The aim here is to find at which strain along [100] under uniaxial stress the transverse strain of YTaSi2O8 (I-4m2) comes to 0.16 %, within 0.03 %. I answer this with PBE calculations in VASP. Calculations can be carried out only at the following settings: -2, -1, +1 and +2 %.

I started the search at -2 %, which gave 0.34 %.
Given that a crystal that is stretched in one direction usually shrinks across it, and that the value so far was too high, the appropriate next setting was +1 %. At this setting I found -0.15 %.
The last two runs, joined by a straight line, point to about -0.9 %. At -1 %, the closest available setting, I obtained 0.16 %.
This is close enough to 0.16 % to fall within the tolerance, so no further runs were needed.

The table below lists all the runs described above in the order in which I carried them out.

| strain (%) | transverse strain (%) |
|---|---|
| -2 | 0.34 |
| 1 | -0.15 |
| -1 | 0.16 |